# Adjusting the density of PbBi5 (P-62m) by varying the pressure

At which pressure does the density of PbBi5 (P-62m) reach 12.32 g/cm³, within 0.05 g/cm³? This is answered by calculations with PBEsol in VASP 6.6.1. Within this protocol, a run can be made at each of 0, 1.5, 3, 4.5 and 6 GPa, and at no setting outside this list.

A first calculation at 3 GPa returns 12.07 g/cm³.
Because pressure raises the density, a result that is too low tells us which side to search next. The protocol takes 4.5 GPa and obtains 12.31 g/cm³.
That is within the tolerance, and no further run is needed.